The Fermi velocity of AlNi (CsCl type) depends on the biaxial strain in the (111) plane. We look for the setting that gives 6.99 ×10⁵ m/s, within 0.01 ×10⁵ m/s. Each run uses PBEsol in Quantum ESPRESSO. The runs exist for -1.5, -0.75, 0, +0.75 and +1.5 %, and for no other settings.

Run one uses 0 % and yields 7.03 ×10⁵ m/s.

The value is too high. One run does not show which way to go, so we try +0.75 %. It gives 6.99 ×10⁵ m/s.

We are within the tolerance now, and the search stops after two runs.